Selection of a crystal from crystals that contain tungsten by its effective electron mass

The search is for a crystal among 13 crystals that contain tungsten whose effective electron mass is 0.4 mₑ within 0.1 mₑ. Calculations with PBEsol in VASP 6.6.1 are done for one candidate at a time. The following table lists the previously calculated band gap of each candidate.

| candidate | structure | band gap (eV) |
|---|---|---|
| WS3 | Cmce | 0.64 |
| BaCdW2O8 | I-4 | 2.71 |
| ZrWH2O6 | R-3 | 2.05 |
| WMoS6 | P2_1 | 1.02 |
| GaCuW2O8 | P2 | 0.59 |
| WSe3 | P4/ncc | 0.40 |
| WMoPb2O8 | I-4 | 2.72 |
| LiLaW2O8 | I-4 | 4.03 |
| BaCaW2S8 | I-4 | 1.10 |
| ZrWMoO8 | Cm | 2.78 |
| W3GeSn2O15 | Cm | 2.09 |
| WMo2TeO12 | Cm | 0.79 |
| HfCu2WO6 | R-3 | 0.53 |

The choice was guided by a trend seen in earlier results for crystals that contain tungsten: a larger band gap mostly comes with a larger effective electron mass. Starting with ZrWMoO8, a value of 0.8 mₑ is found. To bring the result down, ZrWH2O6 was tried, having a smaller band gap of 2.05 eV. It gives 0.6 mₑ. From a straight line through the two most recent results, a band gap of about 1.32 eV is expected to meet the target. BaCaW2S8, with 1.10 eV, is nearest among those left and yields 0.9 mₑ. For BaCaW2S8, the result went the wrong way despite its band gap. Other factors besides band gap clearly play a part, so further candidates are calculated. As the result is above the target, HfCu2WO6 was chosen next for its smaller band gap (0.53 eV). This gives 0.6 mₑ. The value is too high. A candidate with a smaller band gap, WSe3 at 0.40 eV, was calculated next and yields 0.3 mₑ. This crystal meets the tolerance and is the one that was looked for.